To identify, among 9 crystals that contain potassium, a crystal with a minimum direct gap of 4.7 eV to within 0.1 eV, PBE calculations in CP2K are carried out for one candidate after another. The geometries used here are those obtained from an earlier relaxation with r2SCAN. For each candidate, the mean atomic mass is available beforehand, as shown below.

```
candidate             mean atomic mass (u)
KLaZr2O6 (Pmm2)                       45.6
K2SiF6 (Fm-3m)                        24.5
KCSN (Pbcm)                           24.3
K3NbO8 (I-42m)                        28.2
KYS2 (R-3m)                           48.0
KZr2BiO6 (Fm-3m)                      52.7
Rb2KInF6 (Fm-3m)                      43.9
KLaHfTiO6 (F-43m)                     50.0
KSi2BO6 (P2_12_12_1)                  20.2
```

Among crystals that contain potassium, a higher mean atomic mass has generally gone together with a smaller minimum direct gap in earlier results. The search makes use of this.

1. First in line is KYS2, with a calculated minimum direct gap of 3.0 eV.
2. This is too low, so a crystal with a lower mean atomic mass is taken next: Rb2KInF6, whose mean atomic mass is 43.9 u. It gives 5.6 eV.
3. Joining the last two results by a straight line suggests a mean atomic mass near 45.3 u. Among those left, KLaZr2O6 (45.6 u) is the nearest and gives 3.5 eV.

The search therefore closes here. For the wanted crystal, the evidence gathered thus far and the guiding rule indicate a mean atomic mass somewhere between 43.9 u and 45.6 u, and no remaining candidate has one in that interval. The nearest value obtained was 5.6 eV, for Rb2KInF6.